Selecting from crystals of space group Pnma that contain oxygen by their density

Using LDA in VASP 6.6.1, we calculate the density of 12 crystals of space group Pnma that contain oxygen one at a time until one comes to 5.972 g/cm³, within 0.100 g/cm³.

The mean atomic mass of each candidate is already known and is listed below.

| candidate | mean atomic mass (u) |
|---|---|
| KNO3 | 20.2 |
| CaTiO3 | 27.2 |
| VOF | 28.6 |
| NaNbO3 | 32.8 |
| CaHfO3 | 53.3 |
| LaScO3 | 46.4 |
| CaCo2O4 | 31.7 |
| CaSiO3 | 23.2 |
| CaGeO3 | 32.1 |
| LaLuO3 | 72.4 |
| CaSnO3 | 41.4 |
| CuAsO | 51.5 |

Earlier results for crystals of space group Pnma that contain oxygen show that those with a higher mean atomic mass mostly have a higher density, and we use this to guide the choice. For the first candidate, CaHfO3, the calculation gives 7.279 g/cm³. That is too high, so next comes a crystal with a lower mean atomic mass: CaSnO3, whose mean atomic mass is 41.4 u. It gives 5.700 g/cm³. A linear estimate from the last two results places the target near a mean atomic mass of 43.4 u. The closest remaining candidate is LaScO3, at 46.4 u, which gives 6.025 g/cm³. So this is the crystal in question, and no further candidates need to be checked.